Crystals of space group I-4 selected by their band gap

Using MS2 in GPAW 26.7.0, we calculate the band gap of 15 crystals of space group I-4 one at a time until one reaches 5.070 eV, within 0.200 eV. Earlier calculations give the mean nearest-neighbour distance of each candidate, as listed in the following table.

| candidate | mean nearest-neighbour distance (Å) |
|---|---|
| In4SeC2S | 2.30 |
| CdSO4 | 1.60 |
| Ga4SeC2S | 2.12 |
| Ga2CdTe4 | 2.66 |
| AlGaAg2Se4 | 2.46 |
| MgSO4 | 1.56 |
| Al2CdTe4 | 2.66 |
| ZnSO4 | 1.56 |
| AlGaAg2S4 | 2.34 |
| BeSO4 | 1.50 |
| GeSnSe4 | 2.39 |
| AlGaCdTe4 | 2.66 |
| BAsO4 | 1.51 |
| AlGaAg2Te4 | 2.66 |
| Al4SeC2S | 2.08 |

Among crystals of space group I-4, a larger mean nearest-neighbour distance has mostly gone together with a smaller band gap in earlier results, and the search makes use of this.

A first calculation on Al4SeC2S yields 1.771 eV.

As the value is too low, the next candidate should have a smaller mean nearest-neighbour distance. For BeSO4, with 1.50 Å, the calculation gives 7.663 eV.

This is too high, so a crystal with a larger mean nearest-neighbour distance is chosen next: CdSO4, with a mean nearest-neighbour distance of 1.60 Å. It gives 4.007 eV.

Since the value is too low, we move to a crystal with a smaller mean nearest-neighbour distance, namely BAsO4 at 1.51 Å. Its result is 4.991 eV.

The search thus ends with this crystal, which matches the target of 5.070 eV within the tolerance. In total it took four runs.